To find the biaxial strain in the (0001) plane at which the mean nearest-neighbour distance of V2GaC (P6_3/mmc) is 2.203 Å, within 0.001 Å, I ran a series of calculations with CHGNet 0.3.0 in the chgnet package. I should add that I can only run the calculations at -1, 0, +1 and +2 % and at nothing in between.

The first run, at +1 %, gave 2.199 Å.

The value so far was too low, and since stretching a crystal usually moves its atoms apart, the next setting had to lie on the side that corrects this. I chose +2 %, which gave 2.203 Å. Since this lies within the tolerance, the search was complete after two runs.